## Dependence of the density of GaAlN2 (Cm) on biaxial strain in the (001) plane

This section finds the biaxial strain in the (001) plane giving GaAlN2 (Cm) a density of 4.713 g/cm³, within 0.010 g/cm³, using SevenNet-l3i5 calculations in SevenNet. Runs exist for -1.2, 0, +1.2 and +2.4 % only. Other settings are not covered.

The search starts at 0 %, which gives 4.634 g/cm³.
-1.2 % is chosen next. The value so far is too low, and stretching a crystal usually lowers its density. The run with -1.2 % gives 4.706 g/cm³.
This is within the tolerance, and the search ends.